I now ask what strain along [010] under uniaxial stress brings the minimum direct gap of SiGe5N8 (Pm) to 3.654 eV, allowing a tolerance of 0.008 eV. To find out, I carried out a series of HSE06@PBE calculations in GPAW. The atomic positions and cell shapes are those obtained by an earlier relaxation with PBE. Calculations are available only at the following settings: 0, +0.75, +1.5 and +2.25 %.

A first calculation at 0 % yields 3.727 eV. I began at one end of the range of settings, and the result there was too high. All remaining candidates lie on the opposite side, so the second run uses +1.5 %. It gives 3.670 eV. The straight line through the previous two results meets the target near +1.92 %. I chose +2.25 % as the closest setting and obtained 3.630 eV. No setting meets the tolerance. The target of 3.654 eV lies between the results for +1.5 % and +2.25 %, two neighbouring settings, but neither comes close enough. The nearer of the two is +1.5 %, with 3.670 eV, and a straight line between the two results reaches the target at about +1.80 %.